Screening crystals that contain platinum for a specified density of states near the Fermi level

This section searches 10 crystals that contain platinum for a density of states near the Fermi level of 0.264 states/eV per atom, with a tolerance of 0.040 states/eV per atom. We compute the density of states near the Fermi level of one candidate after another with PBEsol in FLEUR. The geometries rest on r2SCAN, with which we relax each crystal before the calculations reported here.

For every candidate the mean atomic mass is already known. The table gives it.

| candidate | structure | mean atomic mass (u) |
|---|---|---|
| NiPt | CsCl type | 127 |
| PtGeTeS | R3m | 107 |
| MnFe2PdPt2 | P4/mmm | 111 |
| AlPt4 | I4/m | 161 |
| PtRu9 | P-6m2 | 110 |
| CdPt3 | Cu3Au type | 174 |
| LaPtGe | I4_1md | 136 |
| Al4CoNi2Pt | P4/mmm | 60 |
| Cu2Pt3 | P-3m1 | 142 |
| NiPd2PtSi4 | Pm | 72 |

Among crystals that contain platinum, a higher mean atomic mass mostly goes with a higher density of states near the Fermi level, as earlier results show. The search uses this relation to choose its candidates.

The first candidate is CdPt3, and its density of states near the Fermi level comes out as 1.006 states/eV per atom.

Too high a value calls for a lower mean atomic mass. With 111 u, MnFe2PdPt2 fits, and its calculation yields 0.699 states/eV per atom.

This result is too high, so we turn to a crystal with a lower mean atomic mass: NiPd2PtSi4, whose mean atomic mass is 72 u. It gives 0.282 states/eV per atom.

The crystal therefore satisfies the condition, and the search stops here.